This report tracks a search for the pressure that brings the density of Nb2C (CdI2 type) to 8.376 g/cm³ within 0.020 g/cm³, using PET-OMAD-S in UPET. The available settings are limited to 0, 3, 6 and 12 GPa.

Run 1 at 0 GPa gives 7.918 g/cm³.

The value so far is too low. Since pressure raises the density, the next run used 6 GPa, which gave 8.161 g/cm³.

A linear estimate from the last two runs puts the target near 11.3 GPa. We run at 12 GPa, the closest available setting, and get 8.382 g/cm³.

This is within tolerance of the target, so the search ends.